Let's search 14 crystals of space group P-4m2 for one whose mean nearest-neighbour distance comes to 2.00 Å, within 0.03 Å, calculating one candidate at a time with PBEsol in VASP. Here is the mean atomic mass of each candidate, which is already known:

```
candidate   mean atomic mass (u)
Zr2GeSnO8                   41.8
SnSiO4                      35.1
CdSnP2                      73.3
AlGa2Sb4As                  91.0
Al2CO                       20.5
ZnPbTe2                    131.9
Al2TeC                      48.4
Ga3Sb2As                    87.9
Re2WMo5                    129.5
MgGeP2                      39.7
Si3C                        24.1
CdSnSb2                    118.7
CdSnAs2                     95.2
HgPbS2                     118.0
```

So for crystals of space group P-4m2, earlier results say the mean atomic mass and the mean nearest-neighbour distance mostly rise together. A higher mean atomic mass tends to mean a larger mean nearest-neighbour distance, and we pick on that basis.

1. Starting with SnSiO4, we get a mean nearest-neighbour distance of 1.84 Å.
2. The result lies below the target. The next candidate therefore has a higher mean atomic mass, namely Al2TeC at 48.4 u, and gives 2.18 Å.
3. A straight line through the last two results puts the target at a mean atomic mass of about 41.4 u. Of the candidates left, Zr2GeSnO8 is nearest, at 41.8 u, and gives 2.00 Å.

So this is the crystal we were looking for.